Tuning the density of WSiGe (I4mm) by biaxial strain in the (001) plane

Target: density of WSiGe (I4mm) equal to 10.63 g/cm³ ± 0.01 g/cm³, varying the biaxial strain in the (001) plane. Method: revPBE, run in VASP. The set of permitted settings is restricted to 0, +0.5, +1 and +1.5 %.

Run 1: at 0 %, result 10.72 g/cm³. The current result is too high, and stretching a crystal usually lowers its density. The search therefore moves to +1 %. Result: 10.55 g/cm³. A straight line through the last two runs reaches the target at about +0.53 %. The nearest available setting is +0.5 %, which gives 10.63 g/cm³. The deviation from 10.63 g/cm³ is within the tolerance. The search is complete after three runs.

A complete record of the runs, in the order carried out, is given below.

| strain (%) | density (g/cm³) |
|---|---|
| 0 | 10.72 |
| 1 | 10.55 |
| 0.5 | 10.63 |